## Determination of the biaxial strain in the (0001) plane at which AlGa5N6 (R3) attains a target minimum direct gap

The biaxial strain in the (0001) plane at which the minimum direct gap of AlGa5N6 (R3) reaches 2.80 eV, within 0.01 eV, was sought by calculations at the r2SCAN level with VASP. Calculations can be performed only at the following settings: -2.4, -1.6, -0.8 and 0 %.

Initially, 0 % was used, and 2.71 eV was obtained. A value below the target was obtained in the first run, which used a setting at one end of the range. The search is therefore continued on the one remaining side, with -1.6 %. The result is 2.78 eV. The last two results, joined by a straight line, place the target at about -2.06 %. At -2.4 %, the nearest setting available, 2.80 eV was obtained. This lies within the tolerance, and the search is ended.

A record of the runs, in the order in which they were made, is given below.

| strain (%) | minimum direct gap (eV) |
|---|---|
| 0 | 2.71 |
| -1.6 | 2.78 |
| -2.4 | 2.80 |